Search over strain along [001] under uniaxial stress for a target mean nearest-neighbour distance in Nb3Sb (Pm-3n)

Goal: find the strain along [001] under uniaxial stress at which the mean nearest-neighbour distance of Nb3Sb (Pm-3n) reaches 2.681 Å, within 0.002 Å. We run PBEsol calculations in the unnamed code. We can run the calculations only at -3.6, -2.4, -1.2 and 0 %.

Starting point 0 %. Result: 2.696 Å. We know that stretching a crystal usually moves its atoms apart. With the value too high, the next setting is -1.2 %, and it returns 2.682 Å. The value is close enough to 2.681 Å, so the search closes after two runs.